We want the density of Sr2TiRuO6 (P4/mmm) to come to 5.62 g/cm³, within 0.01 g/cm³, by changing the biaxial strain in the (001) plane. Calculations with PBE in VASP 6.6.1 show when it does. Only the settings -0.8, 0, +0.8 and +1.6 % are available for runs.

The first run, at 0 %, gives 5.68 g/cm³. The value is too high. Since stretching a crystal usually lowers its density, the next setting to try is +0.8 %, which gives 5.62 g/cm³. This is within the tolerance, so the search stops here.